# The share of Sb replaced by P at which ScSb (rock salt) attains a given Young's modulus

At what share of Sb replaced by P does the Young's modulus of ScSb (rock salt) come to 110 GPa, within 4 GPa? This is settled by calculations with PBEsol in Quantum ESPRESSO 7.5. Calculations are available only at 0, 25, 50, 75 and 100 %.

The initial run at 0 % yields 94 GPa.
The first run, at the extreme end of the available settings, gives a value below the target, so only the settings on one side remain. The next is 25 %, which gives 110 GPa.
The search thus ends after two runs, the target of 110 GPa being met within the tolerance.